### The effective electron mass across crystals that contain magnesium and the crystal closest to a target

The task: find, among 10 crystals that contain magnesium, a crystal whose effective electron mass is 0.282 mₑ within 0.010 mₑ. We run PBEsol+D3(BJ) in SIESTA, one candidate at a time. Earlier calculations give the band gap of each candidate. The table below lists them.

<table>
<tr><th>candidate</th><th>structure</th><th>band gap (eV)</th></tr>
<tr><td>Na2MgSeS</td><td>I2_12_12_1</td><td>2.6</td></tr>
<tr><td>Mg2HgTe2Se</td><td>I-4m2</td><td>1.0</td></tr>
<tr><td>KMgSb</td><td>P4/nmm</td><td>1.4</td></tr>
<tr><td>MgZnIn4S8</td><td>F-43m</td><td>1.5</td></tr>
<tr><td>Mg2ZnCdO4</td><td>P3m1</td><td>0.9</td></tr>
<tr><td>CaMg2As2</td><td>P-3m1</td><td>1.1</td></tr>
<tr><td>MgHgSe2</td><td>P-4m2</td><td>0.8</td></tr>
<tr><td>Mg4ZnO5</td><td>Immm</td><td>3.4</td></tr>
<tr><td>Ca2MgO3</td><td>P-3m1</td><td>3.9</td></tr>
<tr><td>MgZnSe2</td><td>P6_3mc</td><td>1.8</td></tr>
</table>

In earlier results for crystals that contain magnesium, the effective electron mass was mostly larger where the band gap was larger. This tells us which candidate to try next.

Starting with MgHgSe2, we get 0.087 mₑ. That is too low, so the next pick has a larger band gap: MgZnSe2, at 1.8 eV. It gives 0.133 mₑ. Since that is too low, we choose Na2MgSeS, with a larger band gap of 2.6 eV, and obtain 0.262 mₑ. Below the target, so a larger band gap is next: Mg4ZnO5 with 3.4 eV. Result: 0.324 mₑ. After four runs, the picture is this: the rule points to a band gap somewhere from 2.6 eV to 3.4 eV, and we have no untried candidate inside that range. The nearest result came from Na2MgSeS, with 0.262 mₑ.